# Searching crystals of four elements for a target elastic constant C44

Among 11 crystals of four elements, we look for a crystal whose elastic constant C44 equals 157.5 GPa within 5.0 GPa. Each candidate is calculated in turn with PET-MAD-S 1.6 in UPET 0.3.1. Earlier calculations report the volume per atom of all candidates, and the table below summarises these values.

<table>
<tr><th>candidate</th><th>volume per atom (Å³)</th></tr>
<tr><td>ScAlIn2N4 (I-42m)</td><td>13.9</td></tr>
<tr><td>Zn2Be2SeS3 (P3m1)</td><td>17.7</td></tr>
<tr><td>MgCdPb2O6 (R3)</td><td>13.1</td></tr>
<tr><td>TaNbVN3 (P-6)</td><td>10.8</td></tr>
<tr><td>K2Ge2SbP (P3m1)</td><td>28.6</td></tr>
<tr><td>YSc2InN4 (I-4m2)</td><td>12.6</td></tr>
<tr><td>MgGePb2N4 (I-4)</td><td>15.3</td></tr>
<tr><td>LiZnPTe4 (I-4)</td><td>31.5</td></tr>
<tr><td>In5SbAs3P (R3m)</td><td>29.1</td></tr>
<tr><td>LiAl2AgS4 (I-4)</td><td>20.6</td></tr>
<tr><td>ScV2IN2 (P-6m2)</td><td>14.1</td></tr>
</table>

Earlier results for crystals of four elements show that those with a larger volume per atom mostly have a lower elastic constant C44, and this trend guides the choice among the candidates.

We start with ScAlIn2N4, whose elastic constant C44 comes out at 100.3 GPa. To bring the value up, we select TaNbVN3, whose volume per atom of 10.8 Å³ is smaller, and obtain 160.3 GPa. This crystal meets the requirement, and no further candidates need checking.